**Matching a required minimum direct gap within crystals that contain selenium**

The task in this entry is to find, among 14 crystals that contain selenium, one whose minimum direct gap is 0.950 eV within 0.080 eV. Each candidate is calculated separately with HSE06@PBE in GPAW. Before these calculations I relaxed the crystal structures with a different method, r2SCAN.

Each candidate's mean atomic mass is given below. These values are known before the search starts.

| candidate | structure | mean atomic mass (u) |
|---|---|---|
| Zn2CdSeS2 | I-4m2 | 64.4 |
| MgHgSe2 | R3m | 95.7 |
| GaInAg2Se4 | I-4 | 89.5 |
| Zn4TeSe2S | Cm | 72.4 |
| SrGa2Se4 | Cccm | 77.6 |
| SiGeSn2Se4S4 | C2 | 65.2 |
| Zr3HfSe8 | P-43m | 90.3 |
| KSeCN | Pbcm | 36.0 |
| PtSnSe | P2_13 | 130.9 |
| Cs2Se | Pnma | 114.9 |
| Al2CdSe4 | I-4 | 68.9 |
| Cs2Se | Fdd2 | 114.9 |
| ZnCdSeS | P3m1 | 72.2 |
| MgZnCd2Se4 | Cm | 78.8 |

The choice is guided by a trend seen earlier for crystals that contain selenium. Where the mean atomic mass is higher, the minimum direct gap is mostly smaller.

I start with SiGeSn2Se4S4 and obtain 2.791 eV. The value exceeds the target. Next comes Cs2Se (Pnma), with a higher mean atomic mass of 114.9 u, and it gives 2.766 eV. Too high. I therefore pick PtSnSe, whose mean atomic mass is higher at 130.9 u, and obtain 0.981 eV. This crystal fits 0.950 eV, and it ends the search after three runs.